Using PET-OMAD-S in UPET, candidates from 15 crystals that contain titanium are calculated one after another until one has a transverse speed of sound of 4.478 km/s, within 0.100 km/s.

Each candidate's mean atomic mass is known beforehand, as listed below.

```
candidate    structure  mean atomic mass (u)
TiTa2MoC2         P3m1                  88.3
ZrTiC2           P-6m2                  40.8
Mg2TiGeSe6          R3                  64.3
Ti2PN             R-3m                  35.2
TiNbMo2           P2/m                  83.2
Zr2TiN3         I4/mmm                  45.4
TiTaSi2          P-6m2                  71.2
Zr2HfTiSi8        Amm2                  52.8
Ti2MoCN2        I4/mmm                  38.6
TiV2B6            R-3m                  23.8
Ti2Ta3Si2C3        R3m                  73.1
ScTiRu2         P4/mmm                  73.7
HfTiNbN3          P3m1                  60.2
Ti2CuRu           P4mm                  65.1
Ti4Al3In          Cmmm                  48.4
```

Earlier results show a pattern for crystals that contain titanium. Those with a higher mean atomic mass mostly have a lower transverse speed of sound, which guides the next pick.

The first candidate is Ti2Ta3Si2C3. Its transverse speed of sound comes out at 2.222 km/s. The result falls short, so the search moves to a lower mean atomic mass: ZrTiC2 (40.8 u) yields 5.044 km/s. A linear estimate gives a mean atomic mass of about 47.3 u. The closest remaining candidate is Ti4Al3In, at 48.4 u, with 3.569 km/s. On a straight line through the last two points, the target lies near a mean atomic mass of 43.7 u. Zr2TiN3 (45.4 u) is nearest and yields 4.499 km/s. This is the crystal the search was for, and no further candidate is checked.